Target: maximum zone-centre phonon frequency without LO shift of TiO2 (I4_1/amd) equal to 632.01 cm⁻¹, tolerance 3.00 cm⁻¹. Variable: biaxial strain in the (001) plane. Method: r2SCAN. Program: the unnamed code. Runs are available only at the following settings: 0, +1, +2 and +3 %.

Run 1, at +2 %: 585.30 cm⁻¹. This is below the target. One run does not show in which direction to move, so a second run is made at +3 %. It gives 569.30 cm⁻¹. The opposite direction is required. At 0 %, the value is 631.29 cm⁻¹. This meets the target within the tolerance, which concludes the search.